**Search over share of Zn replaced by Mg for a target band gap of ZnSe (wurtzite)**

Goal: a band gap of 1.453 eV (tolerance 0.060 eV) for ZnSe (wurtzite), by adjusting the share of Zn replaced by Mg. Method: PBE+D3 in SIESTA. I can only run calculations at the following settings: 0, 25, 50, 75 and 100 %.

I began with a run at 75 %, which gave 2.245 eV.

With the value too high and only one run done, I chose 100 % as a probe. It gave 2.734 eV.

A straight line through the last two runs reaches the target at about 35 %. The nearest available setting is 25 %, which gave 1.664 eV.

From a straight line through the last two runs I expected the target near 10 %. The run at 0 %, the nearest setting, gave 1.457 eV.

The result lies within the tolerance of the target, so no further runs are needed.